The task is to find, among 8 crystals of space group R-3m that contain gold, a crystal whose Fermi velocity is 10.867 ×10⁵ m/s to within 0.400 ×10⁵ m/s. I run PBEsol calculations in GPAW 26.7.0 for one candidate after another. The following list shows the mean atomic mass of all candidates, which is available before the search begins.

```
candidate  mean atomic mass (u)
CdAu                        155
NiAu                        128
AgAu                        152
InAuO2                       86
BeAu                        103
CuAuTe2                     129
LiAu                        102
FeAu                        126
```

Earlier results for crystals of space group R-3m that contain gold show that those with a higher mean atomic mass mostly have a higher Fermi velocity. I use this to guide my choice. For InAuO2, the first crystal I calculate, the result is 1.914 ×10⁵ m/s. The value falls short of the target, so I move to NiAu, whose mean atomic mass of 128 u is higher. The calculation gives 2.887 ×10⁵ m/s. Too low, so the next candidate should have a higher mean atomic mass. I pick AgAu, with 152 u, which gives 13.471 ×10⁵ m/s. Since the value is too high, I choose a crystal with a lower mean atomic mass, namely CuAuTe2 at 129 u. Its result is 8.562 ×10⁵ m/s. My four runs did not turn up the crystal I was after. Judging by the results and by the rule that steered the search, its mean atomic mass ought to lie between 129 u and 152 u. I have no untried candidate there, so I stop. The best I found was CuAuTe2, at 8.562 ×10⁵ m/s.